### Searching crystals of space group I4/mmm for a target density

One at a time, candidates from 11 crystals of space group I4/mmm are calculated with PBE in VASP 6.6.1 until one shows a density of 6.8 g/cm³, within 0.1 g/cm³.

For all candidates, the mean atomic mass is known beforehand. It is listed below.

| candidate | mean atomic mass (u) |
|---|---|
| Al5Cu3 | 40.69 |
| Be4Se3 | 38.99 |
| AlAs3 | 62.94 |
| BiSe4 | 104.97 |
| Sb2Se3 | 96.09 |
| GeSn2 | 103.35 |
| PbB2 | 76.27 |
| HfSi2B4 | 39.70 |
| SrCu2As2 | 72.91 |
| Si2O | 24.06 |
| CuGe2 | 69.60 |

Among crystals of space group I4/mmm, a higher mean atomic mass has mostly gone together with a higher density in earlier results, and the choice of candidates follows this trend.

1. First, Al5Cu3 is calculated. Its density comes out as 4.7 g/cm³.
2. To raise the value, a crystal with a higher mean atomic mass is needed. PbB2, with 76.27 u, gives 7.6 g/cm³.
3. By a linear estimate, a mean atomic mass of about 66.45 u should meet the target. Among the remaining crystals, CuGe2 lies nearest with 69.60 u. Its result is 6.8 g/cm³.

It is thus the crystal that was looked for.